### RhRu3W2Mo2 (Pm): setting mean nearest-neighbour distance by strain along [100] under uniaxial stress

RhRu3W2Mo2 (Pm): the strain along [100] under uniaxial stress that gives a mean nearest-neighbour distance of 2.7109 Å within 0.0030 Å is sought. Each run uses PET-OMat-S in UPET 0.3.1. The available settings are -3.6, -2.4, -1.2 and 0 %, and no others can be run.

First run at -2.4 % gives 2.6906 Å. As stretching a crystal usually moves its atoms apart, a value that is too low calls for a step toward -1.2 %. That run gives 2.7121 Å. The target is met within tolerance after two runs. No further runs.